The task is to find, among 12 crystals that contain indium, one whose mean nearest-neighbour distance is 2.448 Å within 0.020 Å. The mean nearest-neighbour distance comes from PET-OMat-S+D3(BJ) calculations in UPET 0.3.1, run for one candidate at a time. For each candidate the mean atomic mass is already available, as listed here.

| candidate | structure | mean atomic mass (u) |
|---|---|---|
| AlIn2N3 | P-3m1 | 49.77 |
| In4BiP3 | P-43m | 95.15 |
| InCuSe2 | I-42d | 84.08 |
| Y2ScInN4 | C2/m | 49.20 |
| Ga3InTe2Se2 | P3m1 | 92.14 |
| GaInP2 | R3m | 61.62 |
| Sc2InN3 | P-3m1 | 41.13 |
| AlIn5N6 | P2/m | 57.09 |
| Al2Ga3InN6 | Cm | 38.50 |
| YGa2InN4 | Pmm2 | 49.90 |
| YSc2InN4 | Pmm2 | 43.71 |
| Ga2InN3 | P3m1 | 49.38 |

The choice follows a trend seen in earlier results for crystals that contain indium: those with a higher mean atomic mass mostly have a larger mean nearest-neighbour distance as well. First up is Y2ScInN4. Its mean nearest-neighbour distance comes out at 2.326 Å. Too low. The next candidate is GaInP2, whose mean atomic mass is higher at 61.62 u, and it gives 2.406 Å. The last result lies below the target. Going to a higher mean atomic mass, the choice is InCuSe2 with 84.08 u, giving 2.460 Å. With this result inside the tolerance, the search is complete after three runs.